# Which biaxial strain in the (111) plane brings AlNi (CsCl type) to the wanted density?

We look for the biaxial strain in the (111) plane at which the density of AlNi (CsCl type) reaches 6.237 g/cm³, within 0.010 g/cm³, and answer this with rSCAN calculations in VASP. At present the workflow accepts just the settings -1.5, -0.75, 0, +0.75 and +1.5 %.

Our first run uses −0.75 % and returns 6.166 g/cm³.

The last run leaves the value too low. It is known that stretching a crystal usually lowers its density. Accordingly, the next run takes −1.5 %, giving 6.237 g/cm³. The search ends here: −1.5 % gives 6.237 g/cm³, which meets the target.